### Finding a target electronic permittivity among crystals that contain boron

Among 9 crystals that contain boron, we look for an electronic permittivity of 9.077, to within 0.200, running LDA in Quantum ESPRESSO 7.5 for one candidate after another. Earlier calculations give the band gap of each candidate:

\begin{tabular}{lrr}
\hline
candidate & structure & band gap (eV) \\
\hline
AlB2N3 & P6\_3mc & 3.584 \\
BAs & zinc blende & 1.107 \\
BP & zinc blende & 1.146 \\
HfBN2Cl & I-4m2 & 2.895 \\
ZrBN2Cl & I-4m2 & 2.581 \\
BN & wurtzite & 4.990 \\
BP & wurtzite & 0.787 \\
BN & zinc blende & 4.458 \\
BSb & zinc blende & 0.711 \\
\hline
\end{tabular}

The choice is guided by earlier results for crystals that contain boron: where the band gap is larger, the electronic permittivity is mostly lower. With HfBN2Cl as the starting point, the result is 6.122. Too low. Turning to a smaller band gap, the next candidate is BAs (1.107 eV), which gives 9.672. Linear estimate: a band gap near 1.407 eV. The closest remaining candidate is BP (zinc blende) at 1.146 eV, which yields 9.192. With a result matching 9.077, this crystal is the one looked for. It took three runs.